At which strain along [100] under uniaxial stress does the mean nearest-neighbour distance of Zn4Cu (C2/m) reach 2.622 Å, within 0.001 Å? Calculations with PBE in VASP answer this. The available settings are 0, +1, +2 and +3 %, and no others.

The first run is at 0 %. It gives 2.613 Å. At this point the value is too low. The next setting follows from a known fact: stretching a crystal usually moves its atoms apart. So we take +1 %. This gives 2.617 Å.

A straight line through the last two runs reaches the target at about +2.2 %. The nearest available setting is +2 %. It gives 2.622 Å. The value lies within the tolerance, so we stop.